## Finding the share of S replaced by Se at which AlAgS2 (P3m1) reaches a target maximum gap near the Fermi level

To locate the share of S replaced by Se at which AlAgS2 (P3m1) attains a maximum gap near the Fermi level of 1.39 eV within 0.03 eV, we performed PBEsol calculations in CP2K at several settings. Only the settings 0, 5.56, 12.5 and 25 % are admissible in the runs, which means that the search proceeds over these values alone.

The search opens with a run at 0 %, which gives 1.67 eV. The extreme setting used in the first run produced a value that was too high, which leaves only one side of the range open. The run with 12.5 % follows and gives 1.40 eV. Since this falls inside the tolerance, the search ends, after two runs in total.